### Which biaxial strain in the (001) plane brings Al2Ni9Pd (P4/mmm) to the set volume per atom

This search looks for the biaxial strain in the (001) plane that brings the volume per atom of Al2Ni9Pd (P4/mmm) to 12.08 Å³, within 0.01 Å³, using EAM in LAMMPS. Calculations are available at -3, -2, -1 and 0 % and at no other settings.

The first run, at −3 %, gives 11.83 Å³. Next run: −2 %, chosen because the value is too low and stretching a crystal usually gives it more volume. It gives 11.91 Å³.

A linear estimate from the last two runs points to about +0.1 %. The closest available setting, 0 %, gives 12.07 Å³. Target reached within the tolerance after three runs, so no further runs are needed.

Runs described so far, listed in the order made:

<table>
<tr><th>strain (%)</th><th>volume per atom (Å³)</th></tr>
<tr><td>−3</td><td>11.83</td></tr>
<tr><td>−2</td><td>11.91</td></tr>
<tr><td>0</td><td>12.07</td></tr>
</table>